This search covers 16 crystals that contain cobalt. The goal is a bulk modulus of 173.1 GPa within 5.0 GPa, and candidates are calculated one after another using PBEsol in the unnamed plane-wave code. The table below lists the volume per atom of each candidate, taken from earlier calculations.

\begin{tabular}{lrr}
\hline
candidate & structure & volume per atom (Å³) \\
\hline
Co2Ni4Pt3 & C2/m & 12.105 \\
Al2GaCo3 & P4/mmm & 11.310 \\
TaCo3 & Cu3Au type & 11.561 \\
Co2Ni3Si10 & I4/mmm & 12.712 \\
AlGa2Co2 & P-3m1 & 13.239 \\
MnFe4Co3 & Im-3m & 10.998 \\
FeCoNi & P3m1 & 10.653 \\
NbCo4Mo & C2/m & 12.118 \\
Co5B2 & C2/c & 8.880 \\
Al3CoNiRu & P3m1 & 12.077 \\
Co3IrSi4 & R3 & 11.295 \\
Fe4Co3Pt & Im-3m & 11.754 \\
Al2Co & antifluorite & 14.673 \\
ZnFeCo2 & Heusler & 11.027 \\
Al2CoAg & Heusler & 13.509 \\
ZnFe2Co4Si & P4/mmm & 10.845 \\
\hline
\end{tabular}

Among crystals that contain cobalt, a larger volume per atom has mostly gone with a lower bulk modulus in earlier results, and this guides which candidate to try next.

1. First up is Al2Co, with a calculated bulk modulus of 125.1 GPa.
2. Too low. We move to a crystal with a smaller volume per atom, namely AlGa2Co2 (13.239 Å³), which gives 153.6 GPa.
3. A straight line through the last two results suggests a volume per atom near 12.258 Å³. NbCo4Mo, at 12.118 Å³, is the nearest remaining candidate and yields 241.2 GPa.
4. According to a straight line through the two most recent results, the target corresponds to a volume per atom of about 12.989 Å³. The candidate closest to this value is Co2Ni3Si10, with 12.712 Å³, and it produces 176.2 GPa.

This is close enough to the target, and the search among the candidates ends here after four runs.